The aim is to find, among 10 crystals that contain phosphorus, a crystal whose transverse speed of sound is 2.47 km/s within 0.06 km/s. Each candidate is calculated in turn with PET-OMat-S in UPET.

We list the mean nearest-neighbour distance of the candidates in the table below. The values are taken from earlier calculations.

```json
[
  {"candidate": "GaIn5As2P4", "structure": "P1", "mean nearest-neighbour distance (Å)": 2.520},
  {"candidate": "Ga5Sb2As2P", "structure": "R3m", "mean nearest-neighbour distance (Å)": 2.503},
  {"candidate": "Al3In2Sb4P", "structure": "R3m", "mean nearest-neighbour distance (Å)": 2.643},
  {"candidate": "Sn2PN", "structure": "R-3m", "mean nearest-neighbour distance (Å)": 2.570},
  {"candidate": "Al4In2P5N", "structure": "Cm", "mean nearest-neighbour distance (Å)": 2.269},
  {"candidate": "In4SbAs2P", "structure": "R3m", "mean nearest-neighbour distance (Å)": 2.670},
  {"candidate": "Al2AsP", "structure": "Pm", "mean nearest-neighbour distance (Å)": 2.414},
  {"candidate": "B4P3N", "structure": "P-43m", "mean nearest-neighbour distance (Å)": 1.801},
  {"candidate": "NbWAs2P2", "structure": "Cm", "mean nearest-neighbour distance (Å)": 2.536},
  {"candidate": "WP2", "structure": "P-6m2", "mean nearest-neighbour distance (Å)": 2.279}
]
```

Earlier results for crystals that contain phosphorus show that those with a larger mean nearest-neighbour distance mostly have a lower transverse speed of sound. This guides the choice among the candidates. Candidate 1 is Al2AsP. Its transverse speed of sound is 3.78 km/s. Too high a result calls for a larger mean nearest-neighbour distance. The candidate Al3In2Sb4P, at 2.643 Å, gives 2.25 km/s. A linear estimate from the last two results places the target near a mean nearest-neighbour distance of 2.610 Å. The closest remaining candidate is Sn2PN, at 2.570 Å, which gives 2.51 km/s. The result agrees with the target of 2.47 km/s within the tolerance. This crystal is the one looked for.